For ZnO (rock salt), we are looking for the shear strain between [110] and [001] that gives a minimum direct gap of 2.169 eV within 0.009 eV. Each run is a PBE+D3(BJ) calculation in GPAW 26.7.0. Runs are only possible at 0, +1.5, +3 and +4.5 %.

The first run, at 0 %, gives 2.227 eV. A value that is too high from the very end of the range narrows things down to one side. Our next run therefore used +1.5 %, and it returned 2.168 eV. With that inside the tolerance, we can stop. The search used two runs altogether. By interpolation between the runs, exactly 2.169 eV lies at about +1.47 %.